## Screening crystals of space group P2/m by Debye temperature

Our aim is a crystal with a Debye temperature of 251.1 K, within 10.0 K, among 11 crystals of space group P2/m. We calculate candidates one after the other with PET-OMat-S in UPET.

The following table collects the mean nearest-neighbour distance of the candidates from earlier calculations.

```
candidate,mean nearest-neighbour distance (Å)
FeNi2,2.476
Sr3Mg3N4,2.203
BaSrMg4Sb4,3.011
CoPd2Pt,2.726
FeCo2Ni,2.493
NaCrMoS4,2.466
Ta8NbWC10,2.227
TaNbRu2,2.644
Zr2TiCrN4,2.174
Fe2CoNi,2.434
HfTiNb2N4,2.182
```

For crystals of space group P2/m, earlier results show that the Debye temperature mostly falls as the mean nearest-neighbour distance rises, with a larger mean nearest-neighbour distance giving a lower Debye temperature. This steers the search. First we calculate FeCo2Ni and obtain 462.0 K. Too high. We therefore turn to BaSrMg4Sb4, whose mean nearest-neighbour distance is larger at 3.011 Å, and obtain 247.6 K. This is the crystal in question, and the search ends after two runs.